For Cd4TeSe3 (P3m1), we searched for the strain along [0001] under uniaxial stress at which the uniaxial stress equals -1.05 GPa to within 0.20 GPa, using bond-order as implemented in LAMMPS 22 Jul 2025. The setting can take only the values -3, -1.5, +1.5 and +3 %, and no other values were available for the calculations.

Starting at +1.5 %, we obtain 0.90 GPa. Our value is too high. We know that more stretching needs more tensile stress, so the next setting to try is -3 %, and it yields -1.75 GPa.

The linear estimate based on the last two runs is about -1.8 %. At -1.5 %, the nearest setting available, the result is -0.97 GPa. This value is close enough to the target of -1.05 GPa, and no further runs are needed.